For 13 films with (001) faces, the aim was to find one with an electron affinity of 4.173 eV, within 0.100 eV. The electron affinity was obtained one candidate at a time, with PBEsol in Quantum ESPRESSO. The mean nearest-neighbour distance of each candidate is known from earlier calculations and is listed below.

```
candidate	crystal structure	film	mean nearest-neighbour distance (Å)
Bi2O3(001)	Pccn	5.6 Å	2.1136
KSbO2(001)	C2/c	11.5 Å	2.1465
La2CdSnO6(001)	P2_1/c	6.0 Å	2.1071
Al2Ge2O7(001)	C2/c	13.7 Å	1.7488
Al2Ga2GeO8(001)	C2/m	22.9 Å	1.8334
TiO2(001)	I4_1/amd	12.0 Å	1.9277
Rb2KI3(001)	–	10 Å, Rb at the surface	3.4960
BaCl2(001)	Pnma	4.7 Å	3.0090
Sr2PdO3(001)	Immm	12.7 Å	2.1679
CaMgSi(001)	Pnma	4.1 Å	2.7105
MgS(001)	rock salt	7.8 Å	2.5434
Al2O3(001)	C2/m	16.4 Å	1.7754
Ag2CO3(001)	P2_1/m	4.9 Å	1.5500
```

The candidates were chosen with the help of earlier results for films with (001) faces, in which a larger mean nearest-neighbour distance mostly goes together with a smaller electron affinity.

The first candidate taken was Al2Ga2GeO8(001), and its electron affinity came out as 5.254 eV. The result exceeded the target, and Sr2PdO3(001), whose mean nearest-neighbour distance was 2.1679 Å, was chosen for its larger mean nearest-neighbour distance. It gave 2.593 eV. A linear estimate from the last two results places the target at a mean nearest-neighbour distance of about 1.9693 Å. The nearest remaining candidate is TiO2(001), at 1.9277 Å, which gave 4.790 eV. From a straight line through the last two results, a mean nearest-neighbour distance of about 1.9952 Å would be needed. La2CdSnO6(001), with 2.1071 Å, is the closest of those left and gave 3.393 eV. The search has been stopped without a match. From the results so far and the rule that guided the search, the wanted crystal should have a mean nearest-neighbour distance between 1.9277 Å and 2.1071 Å, but none of the untried candidates falls in that range. The closest result was that of TiO2(001), with 4.790 eV.